**Searching zinc-doped crystals for a chosen maximum gap near the Fermi level**

Target: a maximum gap near the Fermi level of 5.470 eV, within 0.200 eV. The candidates are 15 zinc-doped crystals. We run LDA calculations in VASP, one crystal after another. The table below shows the change in volume per atom for each candidate. These values come from earlier calculations.

| candidate | crystal structure | defect | change in volume (%) |
|---|---|---|---|
| GaInO3 | P6_3/mmc | Zn-doped, cell of 30 atoms | −1.53 |
| YScAl2N4 | P2/m | Zn-doped, cell of 32 atoms | 0.85 |
| Al5GaSb6 | P3m1 | Zn-doped, cell of 36 atoms | −0.49 |
| GaIn5P6 | Pm | Zn-doped, cell of 24 atoms | −2.29 |
| CsAlO2 | Fd-3m | Zn-doped, cell of 32 atoms | 0.34 |
| SiO2 | P4_2/mnm | Zn-doped, cell of 24 atoms | 3.72 |
| Al2InN3 | Cmc2_1 | Zn-doped, cell of 24 atoms | 1.03 |
| Al2O3 | R-3 | Zn-doped, cell of 40 atoms | 1.45 |
| Al4InSbAs4 | Imm2 | Zn-doped, cell of 30 atoms | −0.51 |
| AgAuF4 | I4/mcm | Zn-doped, cell of 24 atoms | −4.24 |
| Al2AsP | P3m1 | Zn-doped, cell of 36 atoms | −0.32 |
| AlGa5AsP5 | Pm | Zn-doped, cell of 24 atoms | −0.40 |
| Al3GaO6 | R3 | Zn-doped, cell of 40 atoms | 1.12 |
| AlInO3 | R3c | Zn-doped, cell of 40 atoms | 1.81 |
| LiAlO2 | R-3m | Zn-doped, cell of 64 atoms | 2.91 |

For zinc-doped crystals, earlier results link change in volume per atom and maximum gap near the Fermi level. A larger change in volume per atom usually means a larger maximum gap near the Fermi level. The choice follows that link.

The search begins with Zn-doped YScAl2N4, which gives 0.755 eV.

The value falls short. Zn-doped SiO2 has a larger change in volume per atom, namely 3.72 %. We calculate it and get 5.434 eV.

The result is close enough to the target. So this crystal is the one we wanted.